Aim: among 11 crystals that contain germanium, find one with a mean nearest-neighbour distance of 2.37 Å (tolerance 0.03 Å). Each candidate is calculated in turn with HSE06, using the unnamed plane-wave code. Candidates with their known mean atomic mass:

\begin{tabular}{lrr}
\hline
candidate & structure & mean atomic mass (u) \\
\hline
TiGeN2O & Cc & 33 \\
SrGeO3 & cubic perovskite & 42 \\
SiGePb6O2 & P4/mmm & 138 \\
Zn3SiGe2P6 & C2 & 46 \\
PdGe & Pnma & 90 \\
Ti2NiPtGe2 & P-4m2 & 82 \\
CoGe2 & rutile & 68 \\
Si2Ge3SnN8 & Pm & 36 \\
GeSe2 & P3\_121 & 77 \\
GeC & Iba2 & 42 \\
Zn2GeSnAs4 & I-4 & 78 \\
\hline
\end{tabular}

For crystals that contain germanium, a higher mean atomic mass has mostly gone with a larger mean nearest-neighbour distance in earlier results. This guides the choice here.

Began with CoGe2 and got 2.27 Å.

The value is too low, so the next pick has a higher mean atomic mass. Zn2GeSnAs4, with 78 u, gives 2.48 Å.

A straight line through the last two results puts the target at a mean atomic mass of about 73 u. Nearest of those left is GeSe2, at 77 u, and it gives 2.38 Å.

Match found: this is the crystal that was looked for. Search closed.